Here we have 9 crystals of three elements, and we look for one with a maximum zone-centre phonon frequency without LO shift of 148.64 cm⁻¹, within 10.00 cm⁻¹. The maximum zone-centre phonon frequency without LO shift is calculated for one candidate at a time with PET-OMat-S in UPET. For every candidate, the mean atomic mass is known in advance:

| candidate | structure | mean atomic mass (u) |
|---|---|---|
| HfMoN | Pm | 96.15 |
| Ti3VSi8 | Cm | 34.94 |
| Co3Ni2Si10 | R-3m | 38.34 |
| Hg5Te4Se | Imm2 | 159.23 |
| Cu2AgSn | Ama2 | 88.42 |
| NbW2Si6 | C2/m | 69.90 |
| MgNiTe4 | P2_1/c | 98.90 |
| BaCu2S3 | Cmcm | 60.10 |
| ScVSi2 | Pmn2_1 | 38.02 |

Earlier results tell us something useful about crystals of three elements: when the mean atomic mass is higher, the maximum zone-centre phonon frequency without LO shift is mostly lower. This guides which candidate we pick. We begin with ScVSi2, and the result is 418.56 cm⁻¹. The value is above the target. We move to a higher mean atomic mass and pick MgNiTe4, with 98.90 u, which gives 239.36 cm⁻¹. To bring the value down, we go to a crystal with a higher mean atomic mass: Hg5Te4Se, at 159.23 u. This gives 146.16 cm⁻¹. So this is the crystal we were looking for, and the search stops here after three runs.